# Finding the biaxial strain in the (001) plane that gives ZrHfO4 (Pmmn) the wanted mean nearest-neighbour distance

Using PET-MAD-S 1.6 in UPET, we look for the biaxial strain in the (001) plane at which the mean nearest-neighbour distance of ZrHfO4 (Pmmn) equals 2.034 Å to within 0.002 Å. Keep in mind that calculations are available only at -3, -2, -1 and 0 %, so the answer has to be one of these settings.

At −1 %, the first calculation yields 2.054 Å.

So far the result is too high. Recall that stretching a crystal usually moves its atoms apart. Following that, we try −3 % next and obtain 2.033 Å.

That is within the tolerance, which ends the search after two runs.

If we interpolate between the runs, we expect precisely 2.034 Å at about −2.90 %.